Among 14 crystals of three elements, one with a maximum zone-centre phonon frequency without LO shift of 742.42 cm⁻¹, within 20.00 cm⁻¹, was sought. Each candidate was calculated in turn with PBEsol in the unnamed plane-wave code. The candidates, with their mean atomic mass as already known:

```
candidate         structure  mean atomic mass (u)
NiIr2Si6             I4/mmm                    68
Mn3AlCo4              Im-3m                    53
BaTiO3     cubic perovskite                    47
ScI3O9                 P6_3                    44
TiWGe                   R3m                   101
Ru3WO8                 Immm                    51
Bi2SeO6                Ccce                    66
MgTiN2                 P3m1                    25
Hf3TiO8               I-42m                    59
CuAu2Sn3               R-3c                   136
AlCuRu2               I-4m2                    73
InNiCu2               F-43m                    75
ZrVC2                 P-6m2                    42
AlCuAg                 Imm2                    66
```

The choice was guided by earlier results for crystals of three elements, in which a higher mean atomic mass mostly went with a lower maximum zone-centre phonon frequency without LO shift.

The calculation for AlCuAg, taken first, gave 259.24 cm⁻¹. The result was too low. Next came ZrVC2, with a lower mean atomic mass of 42 u, which gave 765.84 cm⁻¹. By a straight line through the last two points, the target lay at a mean atomic mass of about 43 u. Among the remaining candidates ScI3O9 was nearest (44 u) and gave 812.35 cm⁻¹. With ScI3O9, the result moved away from the target despite its mean atomic mass. The rule of thumb did not hold here, and the search went on. Since the value exceeded the target, Ru3WO8, with its higher mean atomic mass of 51 u, was taken next, giving 775.65 cm⁻¹. A straight line through the last two results put the target at a mean atomic mass of about 57 u. Of the candidates left, Hf3TiO8 came nearest, at 59 u, and gave 736.16 cm⁻¹. This one fell within the tolerance and was taken as the result of the search for 742.42 cm⁻¹.